In this example we ask at which biaxial strain in the (001) plane the band gap of GaCuS2 (I-42d) reaches 1.372 eV, within 0.005 eV. We answer the question with calculations using optB88-vdW+U in VASP 6.6.1. It should be mentioned that the crystal structures were taken from an earlier relaxation with HSE06. Only the settings -1.5, -0.75, 0, +0.75 and +1.5 % are available for the calculations.

A first calculation is made at -1.5 %. The result is 1.402 eV. Since the first run sat at the edge of the available settings and its value was too high, the remaining settings all lie on one side. Of these, -0.75 % is tried next and gives 1.372 eV. This is within the tolerance of the target, so the search ends here after two runs.